# Locating the thickness of a film with (110) faces at which CuInS2 (I-42d) reaches a target band gap

We want to find the thickness of a film with (110) faces at which CuInS2 (I-42d) has a band gap of 0.972 eV, give or take 0.050 eV. The runs use PBEsol in GPAW. Before these calculations, the structures were relaxed with a different method, r2SCAN. Keep in mind that calculations can be run only at 3.9, 5.8, 7.8 and 9.7 Å, so the answer has to be one of these settings.

We start at 3.9 Å and obtain 1.575 eV. Because the first run already sat at the end of the range and came out too high, every remaining setting lies on one side of it. We therefore continued with 7.8 Å and obtained 0.726 eV. With the target between the values at 3.9 Å and 7.8 Å, we choose 5.8 Å next and obtain 0.968 eV. The result lies within the tolerance, which completes the search after three runs.